### Determination of the biaxial strain in the (001) plane at which ZnSnAs2 (I-42d) attains a given in-plane stress

For ZnSnAs2 (I-42d), the in-plane stress depends on the biaxial strain in the (001) plane. The aim is to find the setting that gives 0.47 GPa within a tolerance of 0.10 GPa, and HSE12s calculations in VASP are used for this. It is assumed that runs are possible at -1, -0.5, +0.5 and +1 % and at no other settings.

A first run is made at +1 %, and a value of 0.93 GPa is obtained. The next setting is fixed by the observation that more stretching needs more tensile stress. As the present value is too high, the run is made at +0.5 %. It gives 0.47 GPa. Since this lies within the tolerance, no further run is needed.